Crystals that contain fluorine: picking a crystal by its volume per atom

We search 12 crystals that contain fluorine for a volume per atom of 18.086 Å³ within 0.400 Å³, computing one candidate at a time with PET-MAD-S 1.6 in UPET. The table gives the mean atomic mass, already known, for every candidate.

```
candidate           mean atomic mass (u)
AgSiF6 (P-1)                       31.24
BaMgF4 (R-3m)                      39.60
SrMgF4 (Pmn2_1)                    31.32
MgHfF6 (R-3)                       39.60
BaCdCl2F2 (R-3m)                   59.77
CdCuPF (P-6m2)                     56.48
Ba3CdF8 (Pm-3m)                    56.37
BiTeF (P6_3mc)                    118.53
LiScN2F2 (P2_1/c)                  19.65
LiPF4 (P-43m)                      18.98
PbF2 (fluorite)                    81.73
BaSrCu2S2F2 (P4mm)                 56.77
```

We pick candidates with a simple rule that holds for crystals that contain fluorine: a higher mean atomic mass usually comes with a larger volume per atom.

CdCuPF comes first, with a volume per atom of 17.413 Å³.

That is too low, so the next candidate has a higher mean atomic mass: BaCdCl2F2, with 59.77 u. It gives 22.587 Å³.

That is too high, so the next candidate has a lower mean atomic mass: BaSrCu2S2F2, with 56.77 u. It gives 17.835 Å³.

The value is close enough to 18.086 Å³, so this crystal is the answer.